Which of 14 crystals that contain molybdenum has a density of 15.70 g/cm³, within 0.30 g/cm³? We calculate the density one candidate at a time with PBEsol in VASP 6.6.1. The following table gives the known mean atomic mass of each candidate.

```
candidate          mean atomic mass (u)
HgMo4Pb (C2/m)                      132
Hf2TiMoO8 (P-4m2)                    52
NbWMo2 (Heusler)                    117
ZrVMo2Si4 (Pmm2)                     56
NbMoN2 (P321)                        54
Mn3Zn4Mo (P4/mmm)                    65
ZnMoN2 (P6_3/mmc)                    47
NbWMo (P3m1)                        124
W3Mo2 (C2/m)                        149
W2MoN3 (Imm2)                        84
Ba2VMoO6 (P4/mmm)                    52
MoTeO6 (P4/mbm)                      40
TiNbMo2N4 (Cm)                       49
V5MoN6 (P-6m2)                       36
```

For crystals that contain molybdenum, earlier calculations suggest that the mean atomic mass and the density tend to rise together: a higher mean atomic mass mostly means a higher density. That guides which candidate to try.

The first candidate is NbWMo, and its density comes out as 12.84 g/cm³.

Too low a value calls for a higher mean atomic mass. The candidate W3Mo2, with 149 u, is calculated next and gives 15.85 g/cm³.

So this is the one, and no further candidates need checking.